This section follows a search for the pressure that gives BaSn2AsP (P4mm) a volume per atom of 30.822 Å³, within 0.400 Å³, the volume per atom being calculated with r2SCAN in VASP. Only the settings 0, 1.5, 3 and 6 GPa are open to calculation, which means that the value in question has to be located within this fixed set.

The first run, at 0 GPa, gives 34.105 Å³. It is known that pressure lowers the volume per atom. With the current value too high, this fixes the side on which the search must continue, and the run with 3 GPa returned 31.649 Å³. The direction was right but the step too small, so the next run is made further on, at 6 GPa, and gives 29.849 Å³. Between 3 GPa and 6 GPa there is no further setting to try, and neither of them brings the result within the tolerance of the target. The closest approach is that of 3 GPa, which gives 31.649 Å³. If the result varied linearly between the two, it would reach 30.822 Å³ at about 4.4 GPa.